# Screening films that contain bismuth for a target ionisation energy

The question here is which of 10 films that contain bismuth has an ionisation energy of 7.04 eV, to within 0.10 eV. I calculated the ionisation energy of the candidates one after another with LDA, using VASP 6.6.1. I took the crystal structures from earlier relaxations performed with r2SCAN.

Earlier calculations provide the band gap for each of the candidates. These values are collected in the table below.

| candidate | crystal structure | film | band gap (eV) |
|---|---|---|---|
| BiVO4(101) | I4_1/a | 4.7 Å | 3.02 |
| KBiS2(11-20) | R-3m | 6.1 Å | 0.77 |
| Al3BiSbAs(11-20) | P3m1 | 8.6 Å | 0.71 |
| MgBi2O6(100) | P4_2/mnm | 7.3 Å | 0.78 |
| Ge2BiSbTe5(010) | Cm | 6.1 Å | 0.88 |
| NbVBi2O8(100) | I-4m2 | 11.1 Å | 2.52 |
| GaInBiAs(11-20) | R3m | 13.2 Å | 0.24 |
| NbBiO4(110) | Cmc2_1 | 7.6 Å | 2.35 |
| SrBi2O6(11-20) | P-31m | 11.2 Å | 0.77 |
| BiPO4(001) | Cmcm | 14.4 Å | 3.73 |

Earlier results for films that contain bismuth show that those with a larger band gap mostly have a higher ionisation energy. I used this trend to guide the choice of candidates. I began with NbVBi2O8(100) and found an ionisation energy of 7.59 eV. The value exceeds the target. I therefore chose a candidate with a smaller band gap, namely NbBiO4(110) (2.35 eV), and obtained 7.05 eV. The crystal thus meets the criterion, and the search was complete after two runs.